## Which of the crystals of space group C2/m has the required formation energy?

Which of 9 crystals of space group C2/m has a formation energy of −1.30 eV/atom, to within 0.07 eV/atom? The formation energy is calculated with PBEsol in VASP, one candidate at a time. From earlier calculations, the mean nearest-neighbour distance of each candidate is already known, as listed below.

| candidate | mean nearest-neighbour distance (Å) |
|---|---|
| Sr2CaTeO6 | 2.0834 |
| SrEuGa8 | 2.6794 |
| Zn3Bi2S2Cl8 | 2.5408 |
| PtGe3Te2Se2 | 2.7123 |
| CoCu3 | 2.4560 |
| ZrTiCo4Si4 | 2.3213 |
| Fe3Te4 | 2.5357 |
| ZrHfTi4N6 | 2.1204 |
| Sc2InN3 | 2.2339 |

Previous results for crystals of space group C2/m suggest that a larger mean nearest-neighbour distance generally accompanies a higher formation energy. The choice of candidate is guided by this. The first candidate is PtGe3Te2Se2, whose formation energy comes out at −0.10 eV/atom. That is too high, so we turn to a crystal with a smaller mean nearest-neighbour distance: CoCu3, whose mean nearest-neighbour distance is 2.4560 Å. It gives 0.13 eV/atom. With CoCu3 the value has moved the wrong way, which shows that the mean nearest-neighbour distance is not the only factor. We carry on with the search. To bring the value down, we move to ZrHfTi4N6, whose mean nearest-neighbour distance of 2.1204 Å is smaller. Its result is −1.92 eV/atom. Drawing a straight line through the two most recent results, we expect the target near a mean nearest-neighbour distance of 2.2219 Å. The closest remaining candidate is Sc2InN3, at 2.2339 Å, which yields −1.31 eV/atom. The search is complete: Sc2InN3 gives −1.31 eV/atom, found after four runs.